Using PBEsol in the unnamed plane-wave code, we search for the uniaxial strain along z at which the pressure of Ir (fcc) equals -5.3 GPa, give or take 0.7 GPa. Calculations are available only at -3, -2, -1.5, -1, -0.5, +0.5, +1, +1.5, +2, +2.5 and +3 %, so the answer has to be one of these settings.

We begin at -1.5 % and obtain 6.1 GPa. The value so far is too high. Since stretching a crystal lowers the pressure in it, the next setting to try is -1 %, which gives 4.0 GPa. Drawing a straight line through the last two results, we expect the target near +1.21 %. We therefore run at +1 %, the closest available setting, and obtain -3.7 GPa. A linear estimate based on the last two results gives about +1.42 %. The closest setting available is +1.5 %, and there the result is -5.5 GPa. We have thus reached -5.3 GPa within the tolerance, and the search finishes here.